### Adjusting pressure to reach a target lattice parameter c in Ti5Nb2C3N4 (R3m)

This search looks for the pressure that brings the lattice parameter c of Ti5Nb2C3N4 (R3m) to 51.8745 Å within 0.0500 Å. All runs use PBE in VASP. The available settings are 0, 4, 8 and 16 GPa, and runs at settings in between are not possible.

The first run, at 0 GPa, gives 52.7929 Å. The value so far is too high. Because pressure usually shortens the lattice parameters, the next run uses 8 GPa, which gives 52.3130 Å. The linear estimate through the last two points is about 15.3 GPa. At 16 GPa, the nearest setting available, the result is 51.8863 Å. Being within the tolerance, this result concludes the search.